Search among crystals that contain scandium for a crystal with a prescribed effective electron mass

The question addressed was which of 10 crystals that contain scandium attains an effective electron mass of 2.13 mₑ, within 0.04 mₑ. The effective electron mass was calculated successively for single candidates, using AM05 with SIESTA. Prior to these calculations, the structures were relaxed with PBE. Values of band gap from earlier calculations are collected below for all candidates.

```
candidate           band gap (eV)
Sc3AlGa2N6 (Cm)              2.45
Sc3Al2InN6 (P4mm)            0.35
Sc3Al2BN6 (P3m1)             2.67
LaScAl2O6 (I-42m)            3.06
LaScTiSnO6 (F-43m)           2.33
Y2Sc3AlN6 (P3m1)             1.41
LaScAl2O6 (R32)              3.76
Sc6InN7 (Immm)               0.30
Sc3AlGa2N6 (P3m1)            2.58
YSc2InN4 (Pmm2)              0.89
```

For crystals that contain scandium, it was found earlier that the effective electron mass is mostly larger where the band gap is larger. This trend is used in selecting candidates.

The calculations began with Sc3AlGa2N6 (Cm), whose effective electron mass came out as 0.33 mₑ. The value falls short of the target. Accordingly, LaScAl2O6 (R32), whose band gap is larger at 3.76 eV, was calculated next and yielded 2.12 mₑ. This crystal meets the tolerance and is recorded as the result of the search, which required two runs.